The goal is a Debye temperature of 356 K, with a tolerance of 6 K. We go through 10 crystals that contain aluminium one at a time and calculate the Debye temperature with GFN1-xTB in tblite.

Earlier calculations provide the following values of the mean nearest-neighbour distance for the candidates.

| candidate | mean nearest-neighbour distance (Å) |
|---|---|
| GaAlAs2 (P3m1) | 2.44 |
| Al2GaAsP2 (Cm) | 2.40 |
| AlGa5As4P2 (Pmm2) | 2.45 |
| Al4As2PN (I-4) | 2.16 |
| Al3In2P5 (R3m) | 2.43 |
| Al7AsP6 (Cm) | 2.39 |
| Al4As3P (I-42m) | 2.39 |
| Al8As7P (P3m1) | 2.40 |
| Al6GaBP8 (F-43m) | 2.32 |
| GaAlP2 (R3m) | 2.41 |

For crystals that contain aluminium, earlier results indicate that the mean nearest-neighbour distance and the Debye temperature mostly move in opposite directions. The search therefore picks candidates by their mean nearest-neighbour distance. The search begins with Al7AsP6. Its Debye temperature comes out at 458 K. Since the value is too high, the next choice is AlGa5As4P2, with a larger mean nearest-neighbour distance of 2.45 Å. The calculation returns 292 K. A linear estimate from the last two results points to a mean nearest-neighbour distance near 2.43 Å. The closest remaining candidate is Al3In2P5, at 2.43 Å, and it yields 353 K. With this result, the crystal matches the target, and the search finishes.